## Which of the crystals of space group Amm2 meets a target minimum direct gap

Which of 13 crystals of space group Amm2 has a minimum direct gap of 0.415 eV, within 0.100 eV? The minimum direct gap is calculated with PBE in VASP 6.6.1, one candidate at a time.

The mean nearest-neighbour distance of every candidate is known from earlier calculations:

| candidate | mean nearest-neighbour distance (Å) |
|---|---|
| Ca2HfSnO6 | 2.11 |
| B4Sb3P | 2.13 |
| ZrSiSn2O6 | 1.89 |
| Na2LiS3 | 2.47 |
| Rb6SbPTe8 | 3.00 |
| Na5LiS6 | 2.49 |
| SrCaZr2O6 | 2.12 |
| LaNbPb2O6 | 2.09 |
| CaZrSeO2 | 2.37 |
| BaSrZr2O6 | 2.24 |
| MgCd3S4 | 2.52 |
| AlGa3As2P2 | 2.42 |
| Al4SbAs2P | 2.46 |

For crystals of space group Amm2, earlier results show mean nearest-neighbour distance and minimum direct gap mostly moving in opposite directions. A larger mean nearest-neighbour distance therefore points to a smaller minimum direct gap. First calculated is Na2LiS3: 1.651 eV. This is too high, so the next candidate has a larger mean nearest-neighbour distance: Rb6SbPTe8, at 3.00 Å. It gives 0.432 eV. With this result, the crystal sought is found after two runs.